The density of Ga3InN4 (Pm) is to be brought to 6.141 g/cm³, within 0.006 g/cm³, by adjusting the strain along [010] under uniaxial stress. All runs use PBE in VASP 6.6.1. The runs were restricted to -2, -1, 0, +1 and +2 %, and no other settings can be evaluated.

A first calculation is made at 0 %, with the result 6.172 g/cm³. At this stage the result is too high. It is known that stretching a crystal usually lowers its density. The search therefore moves to +1 %, where the value is 6.141 g/cm³. The target is thereby reached within the tolerance, which ends the search after a total of two runs.